**Selecting among crystals that contain aluminium by formation energy**

The aim is to find, among 8 crystals that contain aluminium, one whose formation energy equals -0.257 eV/atom within 0.040 eV/atom. Candidates are calculated one at a time with PBE, using Quantum ESPRESSO. The table below gives the known mean atomic mass for every candidate.

<table>
<tr><th>candidate</th><th>structure</th><th>mean atomic mass (u)</th></tr>
<tr><td>AlNiAu</td><td>I-4m2</td><td>94.21</td></tr>
<tr><td>Ti2Al3C4</td><td>P6_3/mmc</td><td>24.97</td></tr>
<tr><td>YAlSi2O7</td><td>C2/m</td><td>25.82</td></tr>
<tr><td>ScAl2GaN4</td><td>Pm</td><td>28.08</td></tr>
<tr><td>Al2Pt</td><td>P4/mmm</td><td>83.01</td></tr>
<tr><td>Ti4Al7Co</td><td>Pmmm</td><td>36.61</td></tr>
<tr><td>Al3Sb2As</td><td>P3m1</td><td>66.56</td></tr>
<tr><td>ScAlInN3</td><td>P3m1</td><td>38.13</td></tr>
</table>

Among crystals that contain aluminium, a higher mean atomic mass mostly goes with a higher formation energy, according to earlier results. The search uses this trend. The calculation begins with ScAlInN3 and yields -0.834 eV/atom. The value is too low. We therefore turn to Al3Sb2As, whose mean atomic mass is higher at 66.56 u, and obtain -0.236 eV/atom. This crystal is therefore the one sought, found after two runs.